## A worked search: band gap across crystals of four elements

Which crystal should we pick? The candidates are 13 crystals of four elements. The goal is a band gap of 5.712 eV, within 0.200 eV. We compute the band gap of each candidate separately, with r2SCAN0 in the unnamed plane-wave code.

Each candidate's mean atomic mass is known in advance. The table gives it:

```
candidate,structure,mean atomic mass (u)
Mg2Cd2Te3S,Cm,86.04
Ca3NbVO8,Cm,30.16
Ti2PdPtGe2,P-4m2,90.42
Ga3AuAs2Se2,P-4m2,89.24
Ga3CuAs2Se2,P-4m2,72.56
GaAgHg2Te4,I-42m,136.15
Mg2Cd2TeS3,Cm,62.15
Ca2TiPtO6,I4/m,41.91
Sr2TiPtO6,I4/m,51.42
Zn2GaAgTe4,I-42m,102.34
LaYV2O8,I-4,38.14
Al2GaAg3Se6,C2,76.76
MgCdTeS,Cm,74.09
```

Here a rule from crystals of four elements helps. As the mean atomic mass goes up, the band gap mostly goes down in these crystals. We choose accordingly. The first candidate is Ga3AuAs2Se2. Its band gap comes out at 1.342 eV. With the result below the target, the search moved to Ca3NbVO8, whose mean atomic mass is lower at 30.16 u, and obtained 6.431 eV. From a straight line through the last two results, we expect the target near a mean atomic mass of 38.51 u. Among those left, LaYV2O8 is nearest, with 38.14 u. There we get 5.650 eV. The search ends here. LaYV2O8 comes out at 5.650 eV, which meets the target of 5.712 eV.